On the choice of strain along [001] under uniaxial stress that gives V3Pt (Pm-3n) a desired density

The question here is at which strain along [001] under uniaxial stress the density of V3Pt (Pm-3n) reaches 10.241 g/cm³, within 0.005 g/cm³, and calculations with MEAM in LAMMPS are used to answer it. Runs are possible at no settings other than 0, +1, +2 and +3 %, so the question can be answered only to within the spacing of this set.

A first calculation at 0 % yields 10.311 g/cm³. It is known that stretching a crystal usually lowers its density. With the current value too high, this fixes the side on which the search must continue, and the run with +1 % returned 10.278 g/cm³. On a linear estimate based on the last two runs the target lies at roughly +2.1 %. Of the settings available, +2 % comes closest, and there the result is 10.243 g/cm³. At +2 % the value of 10.243 g/cm³ is close enough to 10.241 g/cm³, and the search is complete after three runs.